Which pressure gives YGa5Co (P4/mmm) a lattice parameter a of 4.1086 Å, within 0.0040 Å? Runs with r2SCAN in the unnamed code settle this. We may carry out runs at 0, 1.5, 3 and 6 GPa and at no intermediate or additional settings.

Starting at 0 GPa, the calculation gives 4.1862 Å. The value so far is too high. Since pressure usually shortens the lattice parameters, the next setting to try is 3 GPa, which gives 4.1448 Å. A linear estimate from the last two runs puts the target near 5.6 GPa. We take the closest setting, 6 GPa, and obtain 4.1081 Å. That is close enough to the target, so we stop here.